The volume per atom of crystals of space group Cm that contain oxygen and a search for a set value

Among 13 crystals of space group Cm that contain oxygen, we search for a volume per atom of 13.04 Å³, with a tolerance of 0.20 Å³. The volume per atom is calculated for one candidate after another, with MACE-MPA-0 in MACE. For each candidate, the mean atomic mass is known in advance. The values are listed here.

```
candidate,mean atomic mass (u)
Mg3ZnO4,25
CsLiH4SO5,21
Mg3CuO4,25
La2SiGeO7,45
Bi2Sb2PClO4,79
MgZn4O5,37
CsAgH4SO5,30
MgCuO2,30
ScAl3O6,22
BeCu3O4,33
MgCdO2,42
TiNbVO6,32
Ba3HfTi2O9,55
```

For crystals of space group Cm that contain oxygen, earlier results show that the mean atomic mass and the volume per atom mostly rise together. So a higher mean atomic mass points to a larger volume per atom. I chose candidates with this in mind.

The first candidate is Mg3ZnO4. Its volume per atom comes out as 11.39 Å³.

This is too low. So we pick a crystal with a higher mean atomic mass: MgZn4O5, with 37 u. It gives 12.37 Å³.

A linear estimate from the last two results gives a mean atomic mass of about 45 u. La2SiGeO7 is the closest of the remaining candidates, with 45 u. It gives 15.56 Å³.

The last two results give a linear estimate of about 39 u for the mean atomic mass. Among those left, MgCdO2 is nearest, at 42 u. It gives 14.43 Å³.

The closest result was MgZn4O5's, at 12.37 Å³. It is still outside the range where the wanted crystal should be. That range is 37 u to 42 u for the mean atomic mass, based on the results so far and the search rule. No untried candidate falls inside it, so the search ends here.